Calculations in LAMMPS 22 Jul 2025 with rigid-ion Morse are used here. They should find the pressure at which MgZn4O5 (I-4m2) reaches a mean nearest-neighbour distance of 1.955 Å, within 0.001 Å. For this search, the available settings are 0, 2.5, 5 and 7.5 GPa. Values in between cannot be calculated.

At 0 GPa, the first run gives 1.966 Å.
Here the result is too high. It is known that pressure usually brings the atoms closer together. Following this, we try 2.5 GPa. It yields 1.955 Å.
Close enough. The target of 1.955 Å is reached, and the search ends after two runs.